# Tuning the ionisation energy of Ga4SbAs2P (Cm) through the thickness of a film with (010) faces

The ionisation energy of Ga4SbAs2P (Cm) is to be brought to 4.875 eV, within 0.020 eV, by choice of the thickness of a film with (010) faces. Runs at several settings are calculated with PBE in the unnamed code. Only the settings 4.1, 6.2, 8.2 and 10.3 Å can be used for the runs.

The search is started at 8.2 Å, where 4.923 eV results.

The result is too high, and the direction cannot be told from a single run. At 10.3 Å, 4.867 eV is then found. Since the tolerance is satisfied, the search stops at this point, after two runs.